For CaLaAlO4 (I4mm), the minimum direct gap should come to 3.26 eV, within 0.01 eV, and the task is to find the biaxial strain in the (110) plane that does this. Calculations are made with PBE in Quantum ESPRESSO. Runs are possible only at the following settings: 0, +1, +2 and +3 %.

Starting at 0 %, the calculation gives 3.45 eV. The value from the first run, taken at an end of the range, was too high. The settings left to try all lie on the same side of it. Of these, +2 % is next, with a result of 3.26 eV. This lies within the tolerance of the target, so the search ends here.